### Finding a target maximum zone-centre phonon frequency without LO shift among crystals of space group Fm-3m

Search among 11 crystals of space group Fm-3m for a maximum zone-centre phonon frequency without LO shift of 88.9 cm⁻¹, within 10.0 cm⁻¹. Each maximum zone-centre phonon frequency without LO shift is calculated separately, with MACE-MPA-0 in MACE 0.3.16. Below is the volume per atom for each candidate, taken from earlier calculations.

```
candidate  volume per atom (Å³)
BaSrTi2O6                12.699
ScPb2AsO6                12.681
K2NbVO6                  12.360
La2ScInO6                13.997
Sr2FeH6                  11.343
ZrSn2PbO6                14.998
Au3Sn                    19.773
Lu2ZrCoO6                12.005
Sr2LaTiO6                15.567
ScZn2SbO6                12.602
KBa2BrO6                 15.455
```

Among crystals of space group Fm-3m, earlier results link the two properties. When the volume per atom is larger, the maximum zone-centre phonon frequency without LO shift is mostly lower. The choice follows this. The first candidate is Lu2ZrCoO6. Its maximum zone-centre phonon frequency without LO shift comes out at 847.0 cm⁻¹. The last result is too high. So a crystal with a larger volume per atom is next: Sr2LaTiO6, with 15.567 Å³. It gives 717.3 cm⁻¹. Too high. Next comes a crystal with a larger volume per atom, Au3Sn (19.773 Å³). Result: 91.3 cm⁻¹. This crystal matches the target 88.9 cm⁻¹. The search stops after three runs.